For TiPd (Pmma), the aim was to find the strain along [100] under uniaxial stress at which the volume per atom came to 15.35 Å³, to within 0.01 Å³. This was done by calculations with r2SCAN, using the unnamed code. No settings other than -3.6, -2.4, -1.2 and 0 % could be used for the runs.

The first run, at -1.2 %, gave 15.39 Å³. The value obtained so far was too high. Since stretching a crystal usually gives it more volume, the next run used -3.6 %, which gave 15.30 Å³. A straight line through the two most recent runs met the target at roughly -2.3 %. Since -2.4 % was the nearest available setting, it was taken next. It gave 15.34 Å³. With this value inside the tolerance, the search was complete after three runs.